Finding a crystal with a target mean nearest-neighbour distance among crystals of space group Cm

The aim was to find, among 11 crystals of space group Cm, a crystal whose mean nearest-neighbour distance is 2.54 Å to within 0.02 Å. Each candidate was calculated separately using LDA in CP2K.

For guidance, the table gives the known mean atomic mass of every candidate.

| candidate | mean atomic mass (u) |
|---|---|
| Hg4Se3S | 134 |
| Si2Ge | 43 |
| Ga4SbAsP2 | 67 |
| Si5GeSnC | 43 |
| ScAlO3 | 24 |
| AlGa2In2As3P2 | 68 |
| BiSbTe3 | 143 |
| Ga4SeS3 | 57 |
| AlGaIn3AsP4 | 64 |
| Bi2Sb2Se3S3 | 99 |
| ZnHg3Te2SeS | 129 |

Earlier results for crystals of space group Cm show that those with a higher mean atomic mass mostly also have a larger mean nearest-neighbour distance, and this is used to guide the choice of candidates.

1. For the first candidate, Hg4Se3S, the mean nearest-neighbour distance comes out as 2.58 Å.
2. The value is too high. Moving to a lower mean atomic mass, the next candidate was ZnHg3Te2SeS, with 129 u, and it gave 2.54 Å.

This crystal is therefore the one that was sought.